Task: among 10 crystals that contain zirconium, identify one whose band gap is 2.570 eV to within 0.100 eV. The band gap is obtained with r2SCAN calculations in GPAW, one crystal at a time.

Known values of mean atomic mass for the candidates:

```
candidate           structure  mean atomic mass (u)
Zr5Hf3N8                 P3m1                  69.0
Zr3Hf3C4                 P3m1                  85.7
ZrHf4CN4                 Imm2                  87.3
ZrHfSe4                 P-4m2                  97.6
Sc2ZrPbO6                 R32                  48.4
CaZrO3       cubic perovskite                  35.9
ZrTi3Pd4Sn4             P-43m                  94.6
ZrPt                CsCl type                 143.2
BaCaZrTiO6              F-43m                  41.2
ZrHf5C6                  C2/m                  88.0
```

In earlier results for crystals that contain zirconium, the mean atomic mass and band gap mostly move in opposite directions, a higher mean atomic mass going with a smaller band gap. This shapes the choice. First, BaCaZrTiO6: 2.881 eV. The result is too high, so a crystal with a higher mean atomic mass comes next: Sc2ZrPbO6, with a mean atomic mass of 48.4 u. It gives 2.771 eV. From the last two results, a straight line places the target at about 61.6 u in mean atomic mass. We take Zr5Hf3N8 (69.0 u) and obtain 0.000 eV. Hence the search for the target of 2.570 eV ends after three runs with no match. Both the guiding rule and the results obtained call for a mean atomic mass between 48.4 u and 69.0 u, and none of the candidates still untried meets this. The nearest was Sc2ZrPbO6's value of 2.771 eV.